Targeting a specified volume per atom in KI (rock salt) through control of share of I replaced by Cl

Calculations with PBEsol, performed in VASP 6.6.1, are used to determine the share of I replaced by Cl at which the volume per atom of KI (rock salt) equals 34.625 Å³ to within 0.600 Å³. Calculations are available only at the following settings: 0, 25, 50, 75 and 100 %.

The search begins at 0 %, where the result is 43.144 Å³.

The first run used the extreme setting, and the value it gave is too high. Only settings on one side of the range remain, so 25 % is tried next. It gives 40.583 Å³.

The last two results, joined by a straight line, point to about 83 %. Calculation at the nearest available setting, 75 %, returns 34.337 Å³.

With this result inside the tolerance, the search is complete after three runs.

The following table summarises all runs in the sequence in which they were performed.

| share replaced (%) | volume per atom (Å³) |
|---|---|
| 0 | 43.144 |
| 25 | 40.583 |
| 75 | 34.337 |